Task: among 14 crystals that contain aluminium, identify one whose elastic constant C11 is 76.88 GPa to within 10.00 GPa. The elastic constant C11 is obtained with r2SCAN calculations in VASP 6.6.1, one crystal at a time.

Earlier calculations give the formation energy of each candidate, listed below.

\begin{tabular}{lrr}
\hline
candidate & structure & formation energy (eV/atom) \\
\hline
Al4Sb3P & P-43m & -0.326 \\
ScAl2N3 & I-4m2 & -1.645 \\
Ti3AlC2 & P6\_3/mmc & -0.925 \\
Al2InAs3 & P3m1 & -0.527 \\
MgAl4PbO8 & F-43m & -2.833 \\
AlInP2 & P3m1 & -0.521 \\
AlP & zinc blende & -0.748 \\
Sc2AlInN4 & P-4m2 & -1.303 \\
Al2Ir & antifluorite & -0.801 \\
AlPd & CsCl type & -0.902 \\
AlP & wurtzite & -0.743 \\
Al4SbAs2P & P3m1 & -0.510 \\
AlIn4Sb5 & I-4m2 & -0.235 \\
Al3GaAs3P & R3m & -0.609 \\
\hline
\end{tabular}

Among crystals that contain aluminium, a higher formation energy has mostly gone with a lower elastic constant C11 in earlier results, and we use this to choose.

We begin with Ti3AlC2, which gives 377.52 GPa. Too high, so AlIn4Sb5 is tried next, with its higher formation energy of −0.235 eV/atom. Result: 83.49 GPa. The result agrees with the target of 76.88 GPa within the tolerance, so this is the crystal sought.